At which share of Ta replaced by Lu does the lattice parameter a of Ta2O5 (Pmmn) come to 3.8653 Å, to within 0.0040 Å? Calculations with r2SCAN in the unnamed code are used to find out. Only the settings 0, 6.25, 12.5 and 25 % can be run.

At 0 %, the calculated value is 3.8363 Å. Run 1 was made at an extreme setting. Its result falls short of the target, which leaves the settings on one side as the only candidates. 6.25 % follows and yields 3.8516 Å.

The linear estimate is 11.8 %. The next run is therefore at 12.5 %, and it gives 3.8658 Å. The deviation from the target is within the tolerance, which ends the search.